We seek the number of layers at which MoSe2 (P6_3/mmc) has a band gap of 1.1 eV, to within 0.1 eV. The band gap is calculated with PBE using GPAW. The geometries used here come from an earlier relaxation with PBE+D3(BJ). Consider only 1, 2, 3 and 5 layers, since runs at any other setting are not possible here.

The first run, at 5 layers, gives 0.8 eV. At the outermost setting the value is too low. The remaining candidates all lie on one side, and the next is 3 layers. This run gives 0.9 eV. Right direction, too small a step. At 2 layers the calculation gives 1.1 eV. The tolerance is satisfied, and the search is complete.

The complete sequence of runs is summarized below.

```
layers	band gap (eV)
5	0.8
3	0.9
2	1.1
```